Here the search runs over 12 crystals of four elements. The aim is an elastic constant C33 of 212.19 GPa, within 10.00 GPa, and each candidate is calculated separately with MACE-MPA-0 in MACE.

We begin from the volume per atom of the candidates, available from earlier calculations and listed below.

```
candidate   structure  volume per atom (Å³)
Mn2CoSnO6          R3                  11.1
CsSrI2Cl       P4/mmm                  48.2
V2CoNiSi2       P-4m2                  13.7
ScGaCu2S4       I-42m                  20.3
ErBi2ClO4      P4/mmm                  17.1
ZrAlCN            R3m                  11.1
LiZnFe2As2       P4mm                  14.4
Ta3Nb4VC4        P3m1                  13.6
AlGa4P2N3         R3m                  14.7
YVNi2Sn2          R3m                  19.5
Li2PbSb2O7     I4/mmm                  12.4
Y2SnPbO6          R-3                  16.0
```

For crystals of four elements, previous results indicate that the volume per atom and the elastic constant C33 tend to move in opposite directions, those with a larger volume per atom mostly having a lower elastic constant C33. We use this to pick candidates.

The first candidate is LiZnFe2As2, whose elastic constant C33 comes out as 155.47 GPa.

The value falls short, so we pick Mn2CoSnO6, whose volume per atom is smaller at 11.1 Å³. It yields 206.31 GPa.

Since the result is within the tolerance, the search has found its crystal.